Target: a change in volume per atom of 2.3 %, give or take 0.2 %. Candidates: 16 indium-doped crystals. Method: PBE in VASP, one crystal per run.

For every candidate, the distance to the site's neighbours is available from earlier calculations. They are listed below.

```
candidate   crystal structure                                                                defect  mean distance to neighbours (Å)
ZnCd2S3                  P3m1                                            In-doped, cell of 24 atoms                             2.56
HfSiO4               I4_1/amd                                            In-doped, cell of 36 atoms                             2.28
SiGeSn                   P3m1                                            In-doped, cell of 24 atoms                             2.73
Mg3ZnN                  Pm-3m                                            In-doped, cell of 35 atoms                             3.07
CdPb2SeS2                P3m1                                            In-doped, cell of 24 atoms                             2.88
AuPd                     R-3m                                            In-doped, cell of 32 atoms                             2.89
MgZnO2                 P4/mmm     In-doped, +3% biaxial strain in the (001) plane, cell of 32 atoms                             2.22
Al4AsP3                   R3m                                            In-doped, cell of 32 atoms                             2.54
MgZn5O6                    R3                                            In-doped, cell of 24 atoms                             2.13
Zn2HgSn3P6              P-4m2                                            In-doped, cell of 24 atoms                             2.57
ZnTe                 wurtzite  In-doped, +0.8% biaxial strain in the (0001) plane, cell of 36 atoms                             2.91
Sb                       R-3m                                            In-doped, cell of 32 atoms                             2.97
MgAg                CsCl type                                            In-doped, cell of 32 atoms                             2.94
PbS                 rock salt                                            In-doped, cell of 32 atoms                             2.93
Si2GeN4                  Imma                                            In-doped, cell of 28 atoms                             2.14
HfZn2             cubic Laves                                            In-doped, cell of 24 atoms                             2.71
```

Earlier results for indium-doped crystals show that those with a larger distance to the site's neighbours mostly have a smaller change in volume per atom. That guides the choice here. We start with In-doped AuPd, which gives 0.8 %. Below target. Next is In-doped Al4AsP3, with a smaller distance to the site's neighbours of 2.54 Å. Result: 1.5 %. A linear estimate puts the required distance to the site's neighbours at about 2.14 Å. Among the remaining crystals In-doped Si2GeN4, at 2.14 Å, is nearest. Its result is 3.2 %. Linear estimate from the last two results: a distance to the site's neighbours of about 2.35 Å. The closest remaining candidate is In-doped HfSiO4 (2.28 Å). Result: 1.2 %. A straight line through the last two results puts the target at a distance to the site's neighbours of about 2.20 Å. Of the candidates left, In-doped MgZnO2 comes nearest, at 2.22 Å, and gives 2.3 %. That fits, so the search stops with this crystal after five runs.